## Finding a target effective hole mass among crystals that contain indium

We look among 10 crystals that contain indium for one with an effective hole mass of 0.088 mₑ, within 0.005 mₑ. The effective hole mass is calculated with r2SCAN in the unnamed code, one candidate after another.

As a starting point, earlier calculations supply the band gap of each candidate, summarised below.

```
candidate  structure  band gap (eV)
ScIn3C3     P6_3/mmc           0.62
AlIn6Sb7          R3           0.30
AlGaInSb3         Cm           0.69
In4AsP3          R3m           0.68
AlInAsP         P3m1           1.34
GaIn6P7           R3           1.16
GaIn2AsP2         Cm           0.84
AlIn2AsP2         Cm           1.38
In3AsP2        I-4m2           0.68
In4SbP3        P-43m           0.34
```

We know from earlier results that, within crystals that contain indium, a larger band gap usually comes with a larger effective hole mass, and we let this guide the choice.

The search opens with AlIn2AsP2, which gives 0.221 mₑ. We are above the target, so a crystal with a smaller band gap comes next. For ScIn3C3, with 0.62 eV, the value is 0.202 mₑ. This is too high, so the next candidate should have a smaller band gap. We take AlIn6Sb7, with a band gap of 0.30 eV, and obtain 0.053 mₑ. If the value changed linearly with the band gap, the target would lie at about 0.38 eV. Of the candidates still open, In4SbP3 (0.34 eV) is the closest, and it gives 0.091 mₑ. This is close enough to the target of 0.088 mₑ, so this is the crystal we set out to find.